Finding the share of Pt replaced by Sn at which Pt2Se3S (single layer) reaches a chosen lattice parameter b

This part asks at which share of Pt replaced by Sn the lattice parameter b of Pt2Se3S (single layer) comes to 6.5695 Å, with a tolerance of 0.0100 Å. To answer this, calculations were run with r2SCAN in VASP 6.6.1. Only a fixed set of settings is available for the runs, namely 0, 25, 50, 75 and 100 %.

The value at 50 %, the first setting tried, is 6.4365 Å. The value is below the target. Since a single run does not show the direction, a second run at 75 % is needed, and it gives 6.5090 Å.

The last two results suggest, using a straight line, that the target lies at about 96 %. The run at 100 %, the nearest available setting, gives 6.5685 Å. Since this lies within the tolerance, no further runs are needed.